We ask at which thickness of a film with (110) faces the minimum direct gap of CdSe (zinc blende) reaches 1.081 eV, within 0.040 eV, and answer this with LDA calculations in PySCF. Structural relaxation had been carried out beforehand with r2SCAN, and these structures were used without change. No settings other than 4.4, 6.6, 8.8 and 11 Å were considered in the runs.

A first calculation at 6.6 Å gives a value of 1.392 eV. As the result is too high and the direction of change is not yet known, a second calculation at 4.4 Å follows, giving 1.883 eV. Since the value moved in the wrong direction, we turn to 8.8 Å, on the opposite side, which gives 1.270 eV. The change was in the right direction but too small, so we go on to 11 Å and obtain 1.103 eV. The value falls within the tolerance, and the search stops here, having used four runs.